We search 10 crystals of space group P1 that contain oxygen for one with an effective hole mass of 1.052 mₑ within 0.100 mₑ, calculating the effective hole mass with PBEsol in the unnamed plane-wave code for one candidate at a time. For each candidate, the band gap is known from earlier calculations and appears in the table below.

```
candidate,band gap (eV)
Ta3VO10,2.039
Y2TaNbO8,2.751
Ge3Se4O2,1.290
Sc3AlGa4O12,3.084
Ge3Se5O,0.938
ScAlGa4In2O12,2.158
CsK3Tl4O4,1.197
Ba3SrMo4O16,3.951
TaNb3O10,2.707
TaNbO5,2.740
```

In earlier results for crystals of space group P1 that contain oxygen, the effective hole mass is mostly larger where the band gap is larger. This guides which candidate we examine next.

1. The search begins with Ge3Se5O, which yields 0.876 mₑ.
2. Since the result is too low, the next candidate has a larger band gap. For Ge3Se4O2 (1.290 eV), we obtain 1.043 mₑ.

With this result, the search finds the crystal that matches the target of 1.052 mₑ.